This search covers 11 crystals that contain titanium. The target formation energy is −0.6515 eV/atom, within 0.1000 eV/atom. Candidates are calculated one after the other with PBEsol in VASP. Known values of volume per atom from earlier calculations are given in the table for each candidate.

```json
[
  {"candidate": "TiVGe4 (F222)", "volume per atom (Å³)": 14.85},
  {"candidate": "BaTiO3 (cubic perovskite)", "volume per atom (Å³)": 12.53},
  {"candidate": "TiNi2Au (Heusler)", "volume per atom (Å³)": 13.08},
  {"candidate": "ZrHfTi2O8 (C2/m)", "volume per atom (Å³)": 11.44},
  {"candidate": "TiTaSiGe (Pmm2)", "volume per atom (Å³)": 15.50},
  {"candidate": "LiTiV2O6 (Cm)", "volume per atom (Å³)": 10.31},
  {"candidate": "HfTi2NbO8 (C222)", "volume per atom (Å³)": 12.39},
  {"candidate": "TiPtRu2Si4 (Pm)", "volume per atom (Å³)": 14.13},
  {"candidate": "TiNbW2O8 (Pmmm)", "volume per atom (Å³)": 11.07},
  {"candidate": "Ca2TiSnO6 (R3)", "volume per atom (Å³)": 12.70},
  {"candidate": "TiSi2SnO8 (P3m1)", "volume per atom (Å³)": 21.49}
]
```

Earlier data on crystals that contain titanium: volume per atom and formation energy mostly rise together. So a larger volume per atom points to a higher formation energy. This guides the selection. Run 1 is for LiTiV2O6. It gives −2.5659 eV/atom. Too low. So the next candidate has a larger volume per atom. This is TiVGe4, at 14.85 Å³. Result: −0.3750 eV/atom. A linear estimate places the target near a volume per atom of 14.28 Å³. The next candidate is TiPtRu2Si4 (14.13 Å³), the closest of those remaining, with a result of −0.6552 eV/atom. This is the crystal we were looking for. No further candidate is needed.